### Value of the pressure for a chosen density in Cs2TlAuI6 (P4/mmm)

At which pressure does the density of Cs2TlAuI6 (P4/mmm) reach 6.2 g/cm³, within 0.1 g/cm³? PET-OMAD-S calculations in UPET answer this. Calculations are available only at the following settings: 0, 2, 4 and 8 GPa.

A first run is made at 0 GPa. It gives 5.7 g/cm³.

It is known that pressure raises the density. As the value is too low, the search moves to 2 GPa and obtains 6.2 g/cm³. The result meets the target of 6.2 g/cm³ within the tolerance, so no further run is needed. The search took two runs.